Sought: the biaxial strain in its plane at which PtS2 (single layer) has a mean nearest-neighbour distance of 2.4296 Å, within 0.0020 Å. Calculated with rSCAN in GPAW. Calculations can be run at 0, +1.2, +2.4 and +4.8 % only.

At 0 % the result is 2.3900 Å. The value so far is too low. Since stretching a crystal usually moves its atoms apart, the next run uses +2.4 %, which gives 2.4091 Å. A linear estimate through the last two results gives about +5.0 %. Nearest available is +4.8 %: 2.4305 Å. This meets the target within the tolerance. The search ends after three runs.

All runs described above are listed below in the order in which they were made.

| strain (%) | mean nearest-neighbour distance (Å) |
|---|---|
| 0 | 2.3900 |
| 2.4 | 2.4091 |
| 4.8 | 2.4305 |